Exercise: at which pressure does the density of CeCu2Si2 (I4/mmm) reach 7.051 g/cm³, within 0.040 g/cm³? We answer this with calculations using MACE-MPA-0 in MACE. Only the following settings can be computed: 0, 4, 8 and 12 GPa.

First, a run at 12 GPa. This gives 7.134 g/cm³.
The value so far is too high. We know that pressure raises the density. So the next setting is 4 GPa, on the side this points to. It gives 6.739 g/cm³.
Now the target is bracketed by 4 GPa and 12 GPa. A run at 8 GPa gives 6.947 g/cm³.
Compare the neighbouring settings 8 GPa and 12 GPa. One result lies above 7.051 g/cm³ and one below. Neither is within the tolerance, so no setting fits. The nearer result belongs to 12 GPa: 7.134 g/cm³. A straight line between them meets the target at about 10.2 GPa.